**Search over pressure for a set lattice parameter a of Sb4Te3Se3 (C2/m)**

Aim: find the pressure at which Sb4Te3Se3 (C2/m) has a lattice parameter a of 19.3906 Å (tolerance 0.0400 Å). Method: LDA, run in CP2K. Possible settings for the runs: 0, 1.5, 3 and 6 GPa only.

First run at 0 GPa: 19.7472 Å. 3 GPa next, because the value is too high and pressure usually shortens the lattice parameters. Result: 19.1499 Å. From a linear estimate the target lies at about 1.8 GPa. The run at 1.5 GPa, as near as is available, gives 19.3896 Å. This is close enough to 19.3906 Å, so the search ends here, after three runs.

All runs described above are listed below in the order in which they were made.

| pressure (GPa) | a (Å) |
|---|---|
| 0 | 19.7472 |
| 3 | 19.1499 |
| 1.5 | 19.3896 |